**Finding the biaxial strain in the (100) plane that gives Cu3SbS4 (I-42m) the wanted mean nearest-neighbour distance**

For Cu3SbS4 (I-42m), we look for the biaxial strain in the (100) plane at which the mean nearest-neighbour distance comes to 2.315 Å, allowing 0.001 Å either way. We use PET-MAD-S 1.6 in UPET for each calculation. One practical point before we go on: calculations can be done only at 0, +0.8, +1.6 and +2.4 %.

At 0 %, the first calculation gives 2.307 Å. Our result is too low, so we need to move the setting. We know that stretching a crystal usually moves its atoms apart. That points us to +0.8 %, which gives 2.311 Å. A straight line through the last two runs reaches the target at about +1.60 %. The nearest setting available is +1.6 %, and it gives 2.315 Å. This result is within the tolerance, and we are done after three runs.